This study identifies, by calculation, the strain along [11-20] under uniaxial stress required for the uniaxial stress of ZnS (P6_3mc) to equal 1.2 GPa within 0.2 GPa. All runs use SevenNet-l3i5 as implemented in SevenNet. No settings other than -3, -1.5, +1.5 and +3 % were included in the calculations.

Starting at -3 %, we obtain -2.5 GPa. The result to date is too low. It is established that more stretching needs more tensile stress, so the search continues with -1.5 %, for which a value of -1.2 GPa is obtained. A linear estimate from the two latest runs gives approximately +1.3 %. Running at the nearest available setting, +1.5 %, yields 1.2 GPa. Agreement with 1.2 GPa is thus achieved within the tolerance, concluding the search after three runs.